Setting the lattice parameter a of TiAl3 (I4/mmm) by variation of pressure

Target for this series: a lattice parameter a of 3.7895 Å for TiAl3 (I4/mmm), within 0.0030 Å, by adjusting the pressure. Calculations are done with r2SCAN in VASP 6.6.1. No settings other than 0, 1.5, 3 and 6 GPa could be computed in this series.

The first run, at 0 GPa, gave 3.8206 Å.

It is known that pressure usually shortens the lattice parameters. As the present value is too high, the search moved to 3 GPa, which gave 3.7903 Å.

The target is thus met within the tolerance, and the search concludes.